I wanted to find the biaxial strain in the (001) plane at which SiGe3O8 (C2) had a volume per atom of 14.226 Å³, to within 0.030 Å³, and ran LDA calculations in VASP to find it. The calculations could only be run at -1, 0, +1 and +2 %.

I started at +1 %, which gave 13.981 Å³. The result so far was too low, and stretching a crystal usually gives it more volume. That pointed to +2 % as the next setting, which gave 14.206 Å³. The result was within the tolerance, which ended the search after two runs.